This section searches for the strain along [010] under uniaxial stress that gives ZrTi2GeO8 (P2) a volume per atom of 11.792 Å³, with a tolerance of 0.006 Å³. All runs use rigid-ion Morse, as implemented in LAMMPS 22 Jul 2025. The available settings are limited to -1.5, 0, +1.5 and +3 %.

We start at 0 %, which gives 11.832 Å³. So far the value is too high. The next setting, -1.5 %, is chosen on the side indicated by the fact that stretching a crystal usually gives it more volume, and it gives 11.796 Å³. With this result inside the tolerance, the search is complete after two runs.